Among 12 crystals of space group I4/mmm that contain tin, one with a bulk modulus of 150.15 GPa, within 2.00 GPa, is sought. The bulk modulus is calculated for one candidate after another with PET-OMAD-S in UPET. Values of the volume per atom, obtained in earlier calculations, are given for each candidate in the following table.

```
candidate      volume per atom (Å³)
Au2Sn                        19.307
Sn2Pb2SeS3                   25.407
Ba2SnO4                      16.280
Cd2SnSe3                     23.564
Na2Mg5Sn3                    25.374
Sn5Te4Se                     30.073
CuAuSn                       17.676
Sn4Pb4TeSe3S4                26.739
V2Sn                         15.381
Cd3SnTe4                     27.764
Sn4PbS5                      24.040
ZnSn4Te5                     29.331
```

For crystals of space group I4/mmm that contain tin, a larger volume per atom has mostly been found together with a lower bulk modulus. The next candidate is chosen on this basis.

For Sn2Pb2SeS3, taken first, the bulk modulus is found to be 53.55 GPa. The value lies below the target. The next candidate, V2Sn, has a smaller volume per atom (15.381 Å³) and yields 150.57 GPa. This crystal is therefore the one sought, and the search is ended.